This search looks for the biaxial strain in the (001) plane that brings the band gap of SiGe3O8 (Cmmm) to 1.692 eV, within 0.007 eV, using PBE in GPAW. The settings open to us are limited to 0, +0.5, +1 and +1.5 %.

Run one is at +1.5 % and gives 1.679 eV. First run at an end of the range: too low. Remaining settings all lie on one side, and +0.5 % is next, with 1.755 eV. The results at +0.5 % and +1.5 % bracket the target. A run at +1 %, in between, gives 1.715 eV. No available setting gives 1.692 eV within the tolerance. Between the neighbours +1 % and +1.5 % it would be reached at about +1.32 %, judging by a straight line through their results. Closest run: +1.5 %, 1.679 eV.